For Si7Ge3C4 (Cm), the strain along [001] under uniaxial stress giving a mean nearest-neighbour distance of 2.005 Å (within 0.001 Å) is determined by PET-OMAD-S calculations in UPET. Calculations are available only at -1.5, 0, +1.5 and +3 %.

The first run, at +3 %, gives 2.014 Å.

Because stretching a crystal usually moves its atoms apart, a value that is too high points to the next setting, 0 %. It gives 2.005 Å.

The result meets the target of 2.005 Å within tolerance, so the search stops here, after two runs.